Consider Ta6NbC7 (Immm). Calculations with PBEsol in the unnamed plane-wave code are used to find the biaxial strain in the (001) plane at which its mean nearest-neighbour distance equals 2.2099 Å, to within 0.0010 Å. Only the settings -1, -0.5, 0, +0.5 and +1 % are open to calculation, so the search proceeds over this list alone.

The first run, at +0.5 %, gives 2.2185 Å. At this stage the value is too high. It is known that stretching a crystal usually moves its atoms apart, and so the setting -0.5 % should bring the value closer to the target. The run gives 2.2104 Å. That is close enough to 2.2099 Å to meet the tolerance, and the search is therefore finished.